For ZrTiSe2S2 (P3m1), the maximum zone-centre phonon frequency without LO shift depends on the biaxial strain in the (0001) plane. The aim is to find the setting that gives 350.1 cm⁻¹ within a tolerance of 1.0 cm⁻¹, and MACE-MPA-0+D3(BJ) calculations in MACE are used for this. Only a limited set of settings is available for the calculations, namely -4.5, -3, -1.5 and 0 %.

A first run is made at 0 %, and a value of 324.4 cm⁻¹ is obtained. A result that is too low was obtained at the extreme setting used first. Hence only the settings on the remaining side need be considered. With −1.5 %, the value 332.4 cm⁻¹ is found.

Drawing a straight line through the two most recent results places the target at about −4.8 %. The calculation is carried out at −4.5 %, the setting closest to this, giving 350.4 cm⁻¹. This value is accepted, as it lies within the tolerance of the target.